The question was at which biaxial strain in the (001) plane the band gap of SnO2 (rutile) reached 0.51 eV, within 0.01 eV. We answered it with PBEsol+D3(BJ) calculations in GPAW. The crystal structures had been relaxed with PBE before these calculations. The answer had to come from runs at -2, -1, 0, +1 and +2 %. Those were the only settings allowed.

We started at +2 %. The result was 0.45 eV.
The first run had used the setting at one end of the range. Its result was too low. Only settings on one side were left. The next was +1 %. It gave 0.51 eV.
That fell within the tolerance. No further run was needed.